### Finding the biaxial strain in the (100) plane that gives NbV2MoO8 (Cmmm) its desired mean nearest-neighbour distance

The aim here is to find the biaxial strain in the (100) plane at which NbV2MoO8 (Cmmm) attains a mean nearest-neighbour distance of 1.994 Å, to within 0.003 Å. The answer comes from calculations with PBE, run in VASP. Within this study, a crystal can be computed at -2, -1, 0, +1 and +2 % only.

An initial run is made at 0 %, and it gives 1.970 Å. It is well established that stretching a crystal usually moves its atoms apart. As the current result was too low, the setting +1 % was the sensible next choice, and it returned 1.985 Å. A linear estimate from the two most recent results points to roughly +1.6 %. The closest setting that can be used is +2 %, and it yields 1.996 Å. This meets the target within the tolerance, and three runs were needed in all.